The question is at which thickness of a film with (100) faces the mean nearest-neighbour distance of TaWO4 (Cmmm) reaches 1.9732 Å, within 0.0010 Å. It is answered by PBE calculations in CP2K 2026.2. No settings other than 3.5, 7, 10.5 and 14 Å are accessible for the runs.

A first run at 7 Å gives 1.9596 Å. This lies below the target. To see which way to go, a second run is made at 3.5 Å, which gives 1.9521 Å.

Since the last step was in the wrong direction, the next run is made at 14 Å, where 1.9735 Å is found. The target of 1.9732 Å is reached within the tolerance. No further settings were tried.